We look for the strain along [11-20] under uniaxial stress at which the volume per atom of CdCl2 (R-3m) equals 25.07 Å³, allowing a tolerance of 0.02 Å³. The answer comes from calculations with PBE+D3(BJ) in SIESTA 5.4.2. The runs were limited to -2, -1, 0, +1 and +2 %, and any answer has to be chosen from among these settings.

Run one is made at -1 %. It gives 24.91 Å³. The value so far is too low. Since stretching a crystal usually gives it more volume, the next setting to try is 0 %, which gives 24.98 Å³. A linear estimate from the last two results puts the target near +1.3 %. We run the closest available setting, +1 %, and obtain 25.06 Å³. That result is close enough to the target of 25.07 Å³, and no further runs are needed.